**Finding the biaxial strain in its plane that gives B2PN (single layer) a target minimum direct gap**

Calculations with GFN1-xTB in tblite are used to find out at which biaxial strain in its plane the minimum direct gap of B2PN (single layer) equals 1.31 eV, to within 0.02 eV. No run can be made at settings other than -3, -1.5, 0, +1.5 and +3 %.

Starting at 0 %, the calculation returns 1.52 eV.
The value is too high. Since one run alone does not tell which direction lowers it, a second run follows at +3 %, giving 1.67 eV.
The last two results define a straight line that reaches the target at about -4.2 %. Since the closest setting available is -3 %, the next run uses it and gives 1.32 eV.
With this result inside the tolerance, the workflow stops, having used three runs in total.